Finding the biaxial strain in the (001) plane that gives NiPdPtRu3 (Pmm2) a chosen volume per atom

The question here is at which biaxial strain in the (001) plane the volume per atom of NiPdPtRu3 (Pmm2) reaches 13.819 Å³, to within 0.020 Å³. We answer it with PBE calculations in CP2K 2026.2. The available settings are -1, 0, +1 and +2 %. Any answer therefore has to be one of these values.

To start, we try +1 %, which gives 14.113 Å³.
The result so far is too high. Since stretching a crystal usually gives it more volume, the next setting should lie on the side that corrects this, so we ran -1 %, which gave 13.821 Å³.
The value is within the tolerance, which completes the search after two runs.